This section determines the biaxial strain in the (0001) plane at which Si5SnC6 (P3m1) attains an in-plane stress of -6.08 GPa, within 1.00 GPa, using MACE-MPA-0 calculations carried out in MACE 0.3.16. Calculations are available at -2.4, -1.2, +1.2 and +2.4 % and at no other settings.

Starting at +1.2 % gives a value of 5.31 GPa. It is known that more stretching needs more tensile stress. Given a value that is too high, the search turns to -1.2 %, where the result is -6.15 GPa.

Here the result agrees with the target of -6.08 GPa to within the tolerance, and the search closes after two runs. If the runs are interpolated, the setting for exactly -6.08 GPa comes out at about -1.19 %.